Among 12 crystals that contain cadmium, which one has a minimum direct gap of 3.249 eV, within 0.100 eV? We calculate the minimum direct gap one candidate at a time with r2SCAN in VASP 6.6.1. The geometries used here come from an earlier relaxation with PBEsol.

Here is the mean atomic mass for each candidate, known before we start:

```
candidate         mean atomic mass (u)
Mg4ZnCdO6 (P2/m)                    31
AlInCdO4 (R3m)                      45
CdAl2O4 (Imma)                      33
Zn2CdO3 (P6_3mc)                    49
Zn2CdSe3 (I-4m2)                    80
CdAs2 (I4_122)                      87
Cd2Si2Sb3P (C2)                     85
Cd2SeSO6 (Pm)                       43
MgCdSe2 (Pmn2_1)                    74
Cd2HgSe2S (Imm2)                   103
Cd3HgTe4 (P-43m)                   131
SrCd2Sb2 (P-3m1)                   111
```

For crystals that contain cadmium, earlier results show that the mean atomic mass and the minimum direct gap mostly move in opposite directions, with a higher mean atomic mass going along with a smaller minimum direct gap, and that guides the search. Beginning with Zn2CdO3, we get a minimum direct gap of 0.510 eV. We're below the target, so we pick Mg4ZnCdO6, whose mean atomic mass of 31 u is lower. That gives 3.268 eV. That settles it: this crystal is the one we were looking for.